Aim: find the biaxial strain in the (10-10) plane at which Co3Sn2S2 (R-3m) has a density of 6.821 g/cm³, within 0.020 g/cm³. Calculations with PBE in GPAW. Settings that can be run are limited to 0, +1.5, +3 and +4.5 %.

Starting at +1.5 %, the result is 7.070 g/cm³. With the value too high, +3 % is taken next, since stretching a crystal usually lowers its density. Obtained: 6.941 g/cm³. A straight line through the last two runs reaches the target at about +4.4 %. Nearest available setting +4.5 %: 6.812 g/cm³. The run at +4.5 % gives 6.812 g/cm³, which meets the target. Runs made: three runs.